This section describes a search among 11 crystals that contain zirconium for a band gap of 2.440 eV (tolerance 0.100 eV). Candidates were calculated sequentially with PBE in VASP 6.6.1. Each candidate's mean nearest-neighbour distance is already known from earlier calculations, and the values are tabulated as follows.

```json
[
  {"candidate": "Zr2CN (P-3m1)", "mean nearest-neighbour distance (Å)": 2.306},
  {"candidate": "Zr2Si (I4/mcm)", "mean nearest-neighbour distance (Å)": 2.770},
  {"candidate": "Zr2HfTiO8 (P-1)", "mean nearest-neighbour distance (Å)": 2.030},
  {"candidate": "KLiZrN2 (P-4m2)", "mean nearest-neighbour distance (Å)": 2.263},
  {"candidate": "Y2ZrCdO6 (P2_1/c)", "mean nearest-neighbour distance (Å)": 2.158},
  {"candidate": "Zr4SeS7 (R3m)", "mean nearest-neighbour distance (Å)": 2.585},
  {"candidate": "ZrIn2PbO6 (R32)", "mean nearest-neighbour distance (Å)": 2.104},
  {"candidate": "ZrHf2SiSe8 (Cm)", "mean nearest-neighbour distance (Å)": 2.525},
  {"candidate": "ZrPtSb2Cl2 (P2/m)", "mean nearest-neighbour distance (Å)": 2.600},
  {"candidate": "ZrHf2SiO8 (P2)", "mean nearest-neighbour distance (Å)": 1.925},
  {"candidate": "ZrTaSiC (R3m)", "mean nearest-neighbour distance (Å)": 2.356}
]
```

Earlier results for crystals that contain zirconium show that those with a larger mean nearest-neighbour distance mostly have a smaller band gap, and this trend was used to guide the choice of candidates. Starting with ZrHf2SiO8, the calculated band gap is 3.707 eV. This is too high, so a crystal with a larger mean nearest-neighbour distance was chosen next: Y2ZrCdO6, with a mean nearest-neighbour distance of 2.158 Å. It gives 2.026 eV. Joining the last two points by a straight line suggests a mean nearest-neighbour distance of roughly 2.101 Å. We therefore calculated ZrIn2PbO6 (2.104 Å), the closest of those left, obtaining 1.760 eV. The calculation for ZrIn2PbO6 runs counter to the rule of thumb, indicating that factors other than the mean nearest-neighbour distance also play a role. As the result falls short of the target, we turned to Zr2HfTiO8, whose mean nearest-neighbour distance is smaller (2.030 Å). The calculated value is 2.438 eV. This crystal meets the requirement, and no further candidates were examined.